## Selecting one of the films with (10-10) faces that contain magnesium by density of states near the Fermi level

This section records a search among 14 films with (10-10) faces that contain magnesium for one with a density of states near the Fermi level of 0.832 states/eV per atom, within 0.020 states/eV per atom. Each candidate was calculated in turn with PBEsol in VASP. Values of the mean nearest-neighbour distance from earlier calculations are available for all candidates. They are listed here.

```
candidate,crystal structure,film,mean nearest-neighbour distance (Å)
MgAgPtSi(10-10),–,"7 Å, Ag at the surface",2.5157
LiMg2(10-10),P-3m1,5.5 Å,3.0126
MgAl(10-10),R-3m,7.0 Å,2.8432
Y3Mg3Tl2Au(10-10),–,"13 Å, Au at the surface",2.8639
Y3Mg3AlTl2(10-10),–,"13 Å, Al at the surface",2.9397
SrMg2(10-10),P6_3/mmc,16.7 Å,3.3146
BaMg2(10-10),P6_3/mmc,17.0 Å,3.3207
MgPdO2(10-10),R-3m,3.5 Å,1.9975
Mg2PtSi(10-10),P6_3/mmc,3.7 Å,2.3906
CaMg2(10-10),P6_3/mmc,10.8 Å,3.2064
MgCdPtSi(10-10),–,"7 Å, Cd at the surface",2.5628
MgAg(10-10),R-3m,4.3 Å,2.7828
Sr5Mg(10-10),R32,8.1 Å,3.6106
YMgTl(10-10),–,"13 Å, Tl at the surface",2.9793
```

Among films with (10-10) faces that contain magnesium, earlier results show that those with a larger mean nearest-neighbour distance mostly have a higher density of states near the Fermi level. I used this to guide the choice.

A first run for Mg2PtSi(10-10) gives 0.490 states/eV per atom.

The result lies below the target, so the next candidate was LiMg2(10-10), with a larger mean nearest-neighbour distance of 3.0126 Å. Its result is 0.555 states/eV per atom.

Too low, so I looked for a larger mean nearest-neighbour distance and took Sr5Mg(10-10) (3.6106 Å). The result is 1.160 states/eV per atom.

A straight line through the last two results puts the target at a mean nearest-neighbour distance of about 3.2864 Å. Of the remaining candidates, SrMg2(10-10) comes closest (3.3146 Å), and it gives 0.837 states/eV per atom.

This crystal is the one I was looking for.